The question is which of 9 films with (10-10) faces that contain nickel has a surface energy of 2.37 J/m², within 0.08 J/m². The surface energy was calculated for one candidate at a time, with PET-OMat-S in UPET. Earlier calculations provide the mean nearest-neighbour distance for every candidate, as shown in the following table.

```
candidate        crystal structure    film  mean nearest-neighbour distance (Å)
FeNi(10-10)                   R-3m   3.6 Å                               2.4125
NiTe(10-10)              NiAs type  13.8 Å                               2.6075
NiTe2(10-10)             CdI2 type  16.6 Å                               2.5517
Co3Ni2Ir(10-10)              P-3m1   8.8 Å                               2.4377
NiPd(10-10)                   R-3m   3.9 Å                               2.4809
Ni3C(10-10)                   R-3c   5.2 Å                               1.8167
Ni2Cu7(10-10)                P-31m  11.2 Å                               2.4703
NiCuSb2(10-10)               P-3m1   3.5 Å                               2.5548
FeCo8Ni3(10-10)              P-31m   7.4 Å                               2.4009
```

The choice of the next candidate is guided by earlier results for films with (10-10) faces that contain nickel, in which a larger mean nearest-neighbour distance mostly coincided with a lower surface energy.

The first candidate is NiPd(10-10), with a calculated surface energy of 1.69 J/m². The value is too low. Moving to a smaller mean nearest-neighbour distance, the next candidate was FeCo8Ni3(10-10), with 2.4009 Å, and it gave 2.52 J/m². A linear estimate from the last two results points to a mean nearest-neighbour distance near 2.4154 Å. The closest remaining candidate is FeNi(10-10), at 2.4125 Å, which gives 2.33 J/m². This crystal is accordingly the one that was being looked for, and no further candidates need to be examined.